# Searching crystals that contain arsenic for a wanted band gap

This entry follows a search through 14 crystals that contain arsenic for a band gap of 1.4 eV, within 0.1 eV. Each candidate is calculated in turn with r2SCAN+rVV10, using the unnamed code. Before these calculations, all structures had been relaxed with r2SCAN.

For each candidate, the mean atomic mass is already available:

| candidate | structure | mean atomic mass (u) |
|---|---|---|
| Al2In2As3P | Fmm2 | 67 |
| Ga2SbAs | R3m | 84 |
| Al3GaAsP3 | Cm | 40 |
| In5Sb2AsP2 | R3m | 95 |
| Nb8As3P5 | Cm | 70 |
| Al5Ga2InAs2P6 | P1 | 45 |
| Al3Ga2In3As2P6 | P1 | 56 |
| Al5As2P2N | R3m | 36 |
| Al2Ga2AsP3 | Cm | 45 |
| AlGa4As5 | R3m | 68 |
| GaNiPdAs | Pmn2_1 | 77 |
| GaIn3AsP3 | Cm | 73 |
| FeAsSe | P2_1/c | 70 |
| In6As5P | Cm | 91 |

The choice is guided by earlier results for crystals that contain arsenic, where the band gap is mostly smaller when the mean atomic mass is higher.

First up is Nb8As3P5. Its band gap comes out at 0.0 eV.

Since that is too low, we pick Al3GaAsP3, whose mean atomic mass is lower at 40 u. Its result is 1.8 eV.

The result is above the target, so the next candidate should have a higher mean atomic mass. Al5Ga2InAs2P6, with 45 u, comes out at 1.8 eV.

Too high. We move to a higher mean atomic mass and try Al3Ga2In3As2P6 (56 u), which gives 1.5 eV.

That fits, so the search stops with this crystal.